# Pressure as a means to set the volume per atom of YSb (rock salt)

The target is a volume per atom of 29.2 Å³ ± 0.1 Å³ for YSb (rock salt). The required pressure is found from r2SCAN runs in GPAW 26.7.0. Calculations are available only at 0, 1.5, 3 and 4.5 GPa.

The run at 0 GPa returns 29.8 Å³. The result so far is too high. Given that pressure lowers the volume per atom, 3 GPa is run next and yields 28.6 Å³. A linear estimate from the last two runs points to about 1.5 GPa. We run the nearest setting, 1.5 GPa, and obtain 29.2 Å³. This satisfies the tolerance, and the search is complete after three runs.